# Adjusting the strain along [11-20] under uniaxial stress until MgHgS2 (R3m) has the wanted volume per atom

The task is to find the strain along [11-20] under uniaxial stress at which MgHgS2 (R3m) has a volume per atom of 24.339 Å³, within 0.009 Å³. I use PET-MAD-S 1.6 calculations in UPET for it. I can run the calculations at -2.4, -1.6, -0.8 and 0 % and at no other settings.

I start at 0 % and get 24.388 Å³. The value so far is too high. Since stretching a crystal usually gives it more volume, I move to −0.8 %, which gives 24.334 Å³. That is within the tolerance, and the search stops here. Interpolating between the runs, exactly 24.339 Å³ would come at about −0.726 %.